The search covers 12 crystals that contain gallium, and ends when a candidate with a band gap of 0.58 eV, within 0.09 eV, is found. Each TPSS calculation is done in VASP 6.6.1.

For reference, the table below lists the volume per atom of every candidate from previous calculations.

| candidate | volume per atom (Å³) |
|---|---|
| AlGaIn2O6 (P-6m2) | 11.451 |
| Ga3InN4 (P3m1) | 12.648 |
| Ga5InN6 (P3m1) | 12.302 |
| GaN (zinc blende) | 11.631 |
| Al2Ga3InP6 (P3m1) | 21.524 |
| Sc2GaInS6 (P-6m2) | 22.293 |
| YGaN2 (P-4m2) | 14.836 |
| GaFe3 (Fm-3m) | 11.564 |
| Ga3B2N5 (I-4m2) | 9.117 |
| AlGa3As2N2 (P3m1) | 16.660 |
| Al2Ga3InN6 (Pm) | 11.889 |
| AlGa2N3 (P3m1) | 11.258 |

For crystals that contain gallium, previous results suggest that the band gap is mostly smaller when the volume per atom is larger, and the candidates are chosen with this in mind.

The first calculation, for AlGa3As2N2, gives a band gap of 0.00 eV. As the result is too low, the search moves to a smaller volume per atom, choosing YGaN2 (14.836 Å³). This gives 0.39 eV. Drawing a straight line through the two latest results gives a volume per atom of about 13.947 Å³. Ga3InN4, with 12.648 Å³, is the nearest of those remaining and gives 0.52 eV. This crystal is therefore the one that was looked for, and no further candidates need checking.